# Exercise: finding a wanted minimum direct gap among crystals that contain nitrogen

We are given 8 crystals that contain nitrogen. We look for one whose minimum direct gap equals 0.762 eV to within 0.080 eV. Each candidate is calculated separately with PBEsol in Quantum ESPRESSO. The crystal structures were relaxed beforehand with PBE. For all candidates, the mean atomic mass is known in advance. The values are as follows.

```
candidate  structure  mean atomic mass (u)
ScGaN2         P-4m2                    36
Y2Al3BN6        P3m1                    29
Hf3Ge3N8          Pm                    62
ScAlN2          P3m1                    25
Mg4HfN4        P-43m                    37
YSc2InN4      I4/mmm                    44
GaAlN2            Cm                    31
YSc6GaN8        Pmm2                    34
```

For crystals that contain nitrogen, earlier results link the mean atomic mass to the minimum direct gap. A higher mean atomic mass mostly comes with a smaller minimum direct gap. The search follows this trend. First we take ScAlN2. Its minimum direct gap is 3.118 eV. Too high. Next comes YSc2InN4, with a higher mean atomic mass of 44 u. It yields 0.653 eV. This is too low. So we choose a crystal with a lower mean atomic mass: Mg4HfN4, with 37 u. It gives 2.592 eV. Consider the range that the search rule and the earlier results allow. The wanted mean atomic mass lies between 37 u and 44 u. We check the untried candidates against this range. None of them falls inside it. The best result remains 0.653 eV, obtained for YSc2InN4.